### Worked exercise: screening crystals that contain gallium for a given band gap

Using PBE0 in VASP 6.6.1, we calculated the band gap of one candidate at a time, looking among 10 crystals that contain gallium for a value of 2.487 eV within 0.200 eV. All crystal structures had been relaxed beforehand with PBE. The table below listed the candidates with their mean atomic mass, which was known before the search began.

| candidate | structure | mean atomic mass (u) |
|---|---|---|
| Li2Ga2SiGe3O12 | P1 | 29.6 |
| Ga2SbP | P-4m2 | 73.0 |
| GaInSb2 | P3m1 | 107.0 |
| ScAl2GaO6 | R3 | 26.5 |
| GaInO3 | R32 | 46.5 |
| Ga3InN4 | P-43m | 47.5 |
| Ga2B2Sb2AsP | Pm | 63.8 |
| AlGaCu2O4 | C2/m | 36.0 |
| Ga3AsP2 | I-4m2 | 57.7 |
| Sc2AlGaO6 | Cm | 28.3 |

For crystals that contain gallium, earlier results indicated that a higher mean atomic mass mostly went with a smaller band gap. We used this to choose among the candidates.

The search started with AlGaCu2O4. Its band gap was 3.491 eV. The last value exceeded the target, so Ga3InN4, with its higher mean atomic mass of 47.5 u, was calculated next, giving 2.688 eV. Since the last result was too high, a candidate with a higher mean atomic mass was taken. For Ga3AsP2 (57.7 u), 2.595 eV was obtained. The result was within the tolerance of the target, which identified this crystal as the one sought.